We looked for a density of 0.866 g/cm³, within 0.200 g/cm³, among 14 crystals that contain lithium. One candidate at a time was calculated with PBE in VASP. Each candidate is listed below with its known mean atomic mass.

| candidate | structure | mean atomic mass (u) |
|---|---|---|
| Li2W | P-6m2 | 65.9 |
| LiRhSb2 | R-3m | 88.3 |
| LiY | Cmcm | 47.9 |
| Li6NbBe2 | Fm-3m | 17.0 |
| LiF3 | Im-3m | 16.0 |
| LiH5 | P3m1 | 2.0 |
| LiP2 | P4/mbm | 23.0 |
| Li7B | Im-3m | 7.4 |
| LiV | P6_3/mmc | 28.9 |
| LiW3N3 | Pm-3m | 85.8 |
| Li2AlO2 | P-3m1 | 14.6 |
| LiNb3P | P4/mmm | 63.3 |
| Li3Ga2Sb3 | Pm-3m | 65.7 |
| Li2B2C | I4/mmm | 9.5 |

Among crystals that contain lithium, a higher mean atomic mass mostly goes with a higher density, according to earlier results. We use this to guide the search.

1. We started with LiP2, which gave 2.217 g/cm³.
2. To lower the result, the next candidate needed a lower mean atomic mass. Li2B2C, with 9.5 u, gave 1.914 g/cm³.
3. Since the value was above the target, we chose a crystal with a lower mean atomic mass. The choice was LiH5, at 2.0 u, which gave 0.648 g/cm³.
4. A straight line through the last two results puts the target at a mean atomic mass of about 3.3 u. Of the remaining candidates, Li7B comes nearest, at 7.4 u, and it gave 0.825 g/cm³.

It is therefore the crystal that was looked for. The search required four runs.